## Finding the thickness of a hydrogen-capped film with (11-20) faces that gives SiGe (wurtzite) a target ionisation energy

At which thickness of a hydrogen-capped film with (11-20) faces does the ionisation energy of SiGe (wurtzite) come to 5.432 eV, within 0.050 eV? We answer this with calculations using RPBE in VASP. A relaxation with r2SCAN precedes these calculations and fixes the structures. Runs are possible only at 3.9, 5.9, 7.8 and 9.8 Å, and the search therefore stays within this set.

Starting at 5.9 Å, we find 5.016 eV.

We are below the target and do not yet know the direction, so we probe 9.8 Å. The result is 4.535 eV.

We turn back and try 3.9 Å instead. The result is 5.447 eV.

The value falls within the tolerance. We stop the search.